Our goal: tune the pressure until the band gap of MgO (rock salt) comes to 4.64 eV, to within 0.04 eV. Each run is a PBE calculation done in the unnamed code. Keep in mind that runs are possible only at -2, -1, 0, 0.3, 0.7, 1.5, 3, 5, 7.5 and 10 GPa, and at no other setting.

A first run at 0 GPa gives 4.46 eV. That falls short of the target. Since one run can't show the direction, we also try 5 GPa, which gives 4.76 eV. A straight line through the last two runs reaches the target at about 3.00 GPa. The nearest setting we can use is 3 GPa, and it gives 4.64 eV. That is within the tolerance, and the search stops after three runs.

Here are all the runs described above, in the order they were made.

```
pressure (GPa)  band gap (eV)
0                        4.46
5                        4.76
3                        4.64
```